## Matching a wanted change in volume per atom within magnesium-doped crystals that contain nitrogen

Here 13 magnesium-doped crystals that contain nitrogen are checked one at a time for a change in volume per atom of 3.137 %, to within 0.100 %, using PBEsol in the unnamed plane-wave code. Here is the distance to the site's neighbours of each candidate, from earlier calculations.

```
candidate  crystal structure                                                                defect  mean distance to neighbours (Å)
GaAl3N4                   Pm                                            Mg-doped, cell of 32 atoms                           2.0441
Sc5InSbN5               P3m1                                            Mg-doped, cell of 36 atoms                           2.1080
YScIn2N4                R-3m                                            Mg-doped, cell of 32 atoms                           2.2992
Si3N4                   P31c                                            Mg-doped, cell of 28 atoms                           1.9700
ScInN2                  R-3m  Mg-doped, +1.6% biaxial strain in the (0001) plane, cell of 28 atoms                           2.3212
InAuGe2N4                I-4                                            Mg-doped, cell of 32 atoms                           2.1532
HfN                rock salt                                            Mg-doped, cell of 54 atoms                           2.2237
Mn3AgN                 P-4m2                                            Mg-doped, cell of 30 atoms                           2.0136
ScAl2GaN4                 Pm     Mg-doped, +3% biaxial strain in the (010) plane, cell of 32 atoms                           2.0767
Y2ScInN4                C2/m                                            Mg-doped, cell of 32 atoms                           2.3540
Sc2InN3                P-3m1                                            Mg-doped, cell of 48 atoms                           2.2882
Y3Sc2InN6               P3m1                                            Mg-doped, cell of 36 atoms                           2.3551
Hf3N4                  I-43d                                            Mg-doped, cell of 56 atoms                           2.3517
```

We can use a trend seen before in magnesium-doped crystals that contain nitrogen: a larger distance to the site's neighbours mostly comes with a smaller change in volume per atom. It points to the next candidate.

We start with Mg-doped ScInN2 and get −0.596 %. The last result sits below the target. Next comes Mg-doped Si3N4, with its smaller distance to the site's neighbours of 1.9700 Å, and it gives 3.137 %. That fits the target of 3.137 %. The crystal is found after two runs.